**Ba2ZrSnO6 (P4/mmm): biaxial strain in the (100) plane required for a given electronic permittivity**

This report covers a search for the biaxial strain in the (100) plane that gives Ba2ZrSnO6 (P4/mmm) an electronic permittivity of 4.835 within 0.007, based on PBEsol calculations in VASP. The available settings are limited to -1.5, 0, +1.5 and +3 %, and no runs are possible in between.

A first run at 0 % gives a value of 4.786.

Too low. With one point the trend is unknown, so −1.5 % is tried next, giving 4.748.

The last two runs, joined by a straight line, point to roughly +1.9 %. Run at +1.5 %: 4.832.

This is within tolerance of the target, and the search ends.

For reference, the following table gives every run made so far, in chronological order.

```json
[
  {"strain (%)": 0, "electronic relative permittivity": 4.786},
  {"strain (%)": -1.5, "electronic relative permittivity": 4.748},
  {"strain (%)": 1.5, "electronic relative permittivity": 4.832}
]
```